Data on AlPt3 (Cu3Au type): biaxial strain in the (001) plane and the resulting strain normal to the plane

This section records a search for the biaxial strain in the (001) plane that brings the strain normal to the plane of AlPt3 (Cu3Au type) to 1.60 %, with a tolerance of 0.20 %. All runs use r2SCAN in VASP 6.6.1. Calculations are available only at the following settings: -1.6, -0.8, +0.8 and +1.6 %.

The first setting tried is -0.8 %, and the value there is 0.85 %.

Because a crystal that is stretched in a plane usually gets thinner across it, a value that is too low points the search towards -1.6 %, where the result is 1.71 %.

As this falls within the tolerance, the search is complete.

Between the runs, interpolation puts exactly 1.60 % at about -1.498 %.